Setting pressure for a target shortest interatomic distance in Ti (diamond)

The question is at which pressure the shortest interatomic distance of Ti (diamond) reaches 2.444 Å, within 0.004 Å. Calculations with PBE in the unnamed plane-wave code answer it. Runs are available only at the following settings: -2, -1, 0, 0.3, 0.7, 1.5, 3, 5, 7.5 and 10 GPa.

At 0 GPa the result is 2.459 Å. The result up to now is too high. The relevant fact is that pressure usually brings the atoms closer together. This points toward 5 GPa. At 5 GPa the value is 2.357 Å. Drawing a straight line through the last two results gives about 0.74 GPa. The closest setting available is 0.7 GPa. It yields 2.444 Å. This is close enough to the target. No further runs are needed.